For WMo (Cmmm), I want the biaxial strain in the (010) plane that puts the volume per atom at 16.25 Å³, within 0.04 Å³. The runs use PBE in CP2K 2026.2. I could only run the calculations at 0, +1.5, +3 and +4.5 %.

The run at +3 % comes first and gives 16.53 Å³. Because stretching a crystal usually gives it more volume and the current value is too high, the next setting to try is 0 %. It gives 15.97 Å³. The last two runs, joined by a straight line, point to about +1.5 %. I take +1.5 % as the nearest setting and obtain 16.24 Å³. This falls within the tolerance, so I ended the search.

The following table gives every run from the steps above, listed in the order I ran them.

\begin{tabular}{lr}
\hline
strain (\%) & volume per atom (Å³) \\
\hline
3 & 16.53 \\
0 & 15.97 \\
1.5 & 16.24 \\
\hline
\end{tabular}